# A search among crystals that contain lead for a given maximum zone-centre phonon frequency without LO shift

The aim is to identify, among 13 crystals that contain lead, one with a maximum zone-centre phonon frequency without LO shift of 1078.1 cm⁻¹ within 40.0 cm⁻¹. The candidates are calculated one after the other with PBE in the unnamed plane-wave code.

For all candidates the mean atomic mass is known in advance. The values are given in the following table.

| candidate | mean atomic mass (u) |
|---|---|
| SrHf2PbO6 (Amm2) | 75 |
| SiPb3 (R3m) | 162 |
| HgPbS2 (I4/mcm) | 118 |
| SiPb2N2Cl2 (C2/m) | 77 |
| La5Pb3 (P6_3/mcm) | 165 |
| PbSO4 (Pmn2_1) | 51 |
| Au2PbP2 (Cmcm) | 133 |
| Hf3Pb3N8 (Imm2) | 91 |
| PbF2 (Pnma) | 82 |
| Ba2ZrPbO6 (P4/mmm) | 67 |
| MgPb2TeSe2 (Immm) | 121 |
| Zr2Pb2P3Cl3 (P-6m2) | 80 |
| Ca3PbF8 (P4/mmm) | 40 |

In earlier results for crystals that contain lead, the maximum zone-centre phonon frequency without LO shift mostly falls as the mean atomic mass rises, a higher mean atomic mass going with a lower maximum zone-centre phonon frequency without LO shift. This trend guides the selection. A value of 497.1 cm⁻¹ results for Au2PbP2, the first candidate. The value is too low. The next candidate is therefore PbSO4, whose mean atomic mass is lower, at 51 u, and for which 1065.5 cm⁻¹ is obtained. With this, the crystal that was sought has been found.